**Screening crystals of space group P4/mmm by elastic constant C33**

We have been working through 10 crystals of space group P4/mmm to find one with an elastic constant C33 of 333.47 GPa, within 10.00 GPa, by calculating the elastic constant C33 of each candidate in turn with PET-OMat-S in UPET 0.3.1.

For each of the candidates, the volume per atom is available from previous calculations, as shown below.

```
candidate  volume per atom (Å³)
Ba2InAsO6                14.297
Sc2Ga8Cu                 17.373
GaAuRe2                  15.309
Ta2NbMo3                 16.874
AuHg2                    25.812
ZrHfPd6                  16.196
HfCrC2                   10.879
ScInN2                   12.325
ZrMoN2                   11.114
Ni3PtRu4                 12.947
```

Within crystals of space group P4/mmm, earlier results show the volume per atom and the elastic constant C33 moving in opposite directions for the most part, with a larger volume per atom mostly meaning a lower elastic constant C33, and this informed the order of the search.

Our starting point was Sc2Ga8Cu, for which the calculation gave 120.44 GPa. Since the value lay below the target, the next candidate was ZrMoN2, which has a smaller volume per atom of 11.114 Å³, and its calculation returned 524.64 GPa. From a linear estimate based on the last two results we expected the target near a volume per atom of 14.074 Å³, so we took Ba2InAsO6, the closest remaining candidate at 14.297 Å³, and obtained 175.24 GPa. A straight line through the last two results puts the target at a volume per atom of about 12.856 Å³. Of the remaining candidates, Ni3PtRu4 comes nearest with 12.947 Å³, and it gave 337.86 GPa. The search therefore stopped with this crystal as the one being looked for.